**Screening crystals that contain ruthenium for a wanted density of states near the Fermi level**

Among 8 crystals that contain ruthenium, the goal is a density of states near the Fermi level of 0.67 states/eV per atom, within 0.02 states/eV per atom. Candidates are calculated individually with LDA using FLEUR MaX-R8.1. All structures used here come from an earlier relaxation with r2SCAN. As a guide, the mean atomic mass of all candidates is listed here.

| candidate | structure | mean atomic mass (u) |
|---|---|---|
| Cu4Ru | R-3m | 71.05 |
| NiRuGe4 | R-3m | 75.05 |
| TiNbRu2 | Heusler | 85.73 |
| TiPtRu2Si4 | Pm | 69.68 |
| Nb2Ru3MoSi3 | Amm2 | 74.36 |
| CuRu3 | Pmm2 | 91.69 |
| TiAl2Ru3 | P4/mmm | 67.51 |
| TaCo3Ru3Mo | P-4m2 | 94.61 |

Among crystals that contain ruthenium, the earlier results show a trend: a higher mean atomic mass mostly comes with a higher density of states near the Fermi level. This tells us where to look. Starting with TaCo3Ru3Mo, the calculated density of states near the Fermi level is 0.95 states/eV per atom. This is too high. Going to a lower mean atomic mass leads to TiNbRu2, at 85.73 u, which gives 1.08 states/eV per atom. Against the trend, TiNbRu2 ends up further from the target. That means the mean atomic mass does not account for everything. Since the result is too high, I moved to a crystal with a lower mean atomic mass, namely Cu4Ru (71.05 u), which gives 0.67 states/eV per atom. With this result the crystal counts as a match for 0.67 states/eV per atom, and no further candidates need to be checked.